The task is to find the strain along [1-100] under uniaxial stress at which the transverse strain of NbMoS4 (P-6m2) reaches 0.18 %, within 0.02 %. LDA calculations in the unnamed code provide the answer. The available runs cover -1, -0.5, +0.5 and +1 % and no settings in between.

Starting at −0.5 %, the result is 0.09 %.

The current result is too low, and a crystal that is stretched in one direction usually shrinks across it. The search therefore tries −1 % next and obtains 0.18 %.

That result meets the tolerance, and the search ends after two runs.